This report covers a search for the biaxial strain in the (100) plane that gives MgTaNbO6 (P-42_1m) a minimum direct gap of 2.50 eV within 0.01 eV, based on PBEsol calculations in VASP 6.6.1. Runs can only be made at the following settings: -3, -1.5, 0, +1.5 and +3 %.

Run 1 at 0 %: 2.46 eV.
Below target. A run at −3 % is added to determine the direction and returns 2.57 eV.
A straight line through the last two runs reaches the target at about −1.1 %. The nearest available setting, −1.5 %, gives 2.49 eV.
This is within tolerance of the target, and the search ends.